# Determination of the pressure at which HfSe2 (CdI2 type) attains a specified volume per atom

This record addresses the following question: at which pressure does the volume per atom of HfSe2 (CdI2 type) reach 23.0 Å³, within 0.1 Å³? The answer is determined by calculations with r2SCAN+D3(BJ) in the unnamed code. Calculations are available only at the following settings: 0, 1, 2, 3 and 4 GPa.

The run at 2 GPa, the first of the series, gives 23.9 Å³. As pressure lowers the volume per atom, and the value obtained so far was too high, the search continued with 3 GPa. The result was 23.4 Å³. From the last two points, a linear estimate puts the target at roughly 3.8 GPa. The nearest setting is 4 GPa, where the result is 23.0 Å³. This is within the tolerance, and the search ends here.